The task is to find the biaxial strain in the (0001) plane that gives HfTiS4 (P-3m1) an in-plane stress of −3.70 GPa within 0.40 GPa. Each run is an r2SCAN+D3(BJ) calculation in VASP 6.6.1. Calculations can only be done at -2, -1, +1 and +2 %.

A first calculation at +1 % returns 1.75 GPa. So far the value is too high. The next setting follows from the fact that more stretching needs more tensile stress, which points to −1 %. Its result is −1.89 GPa. A straight line through the last two runs reaches the target at about −2.0 %. The nearest available setting is −2 %, which gives −3.93 GPa. That meets the target within the tolerance, and the search ends there.